Biaxial strain in the (0001) plane required for a target density in Ge2BiSbTe5 (R3m)

This memo describes a search for the biaxial strain in the (0001) plane at which Ge2BiSbTe5 (R3m) has a density of 6.65 g/cm³, within 0.01 g/cm³. Each run is a calculation with rev-vdW-DF2 in Quantum ESPRESSO. The available settings are limited to -1.6, -0.8, 0, +0.8 and +1.6 %, and no runs are possible between or beyond them.

The first run, at 0 %, gives 6.58 g/cm³. The value so far is too low. Since stretching a crystal usually lowers its density, the next run moves to −1.6 %, which gives 6.71 g/cm³.

Drawing a straight line through the last two results gives about −0.86 % for the target. The closest setting that can be run is −0.8 %. It gives 6.65 g/cm³. That result is close enough to 6.65 g/cm³, and the search stops.